Using the unnamed code at the PBE level, we search for the pressure at which Ca3TiAs2C (P-6m2) attains a mean nearest-neighbour distance of 2.5742 Å, to within 0.0030 Å. No settings other than 0, 1, 2 and 4 GPa were included in the calculations.

The search begins at 0 GPa, where the value is 2.6293 Å. The present value is too high. Because pressure usually brings the atoms closer together, the appropriate next setting is 1 GPa, and this yields 2.6139 Å. The last two runs, joined by a straight line, indicate a setting of about 3.6 GPa. The nearest available choice is 4 GPa, returning 2.5741 Å. The target is reproduced within the tolerance, and the search terminates at this point.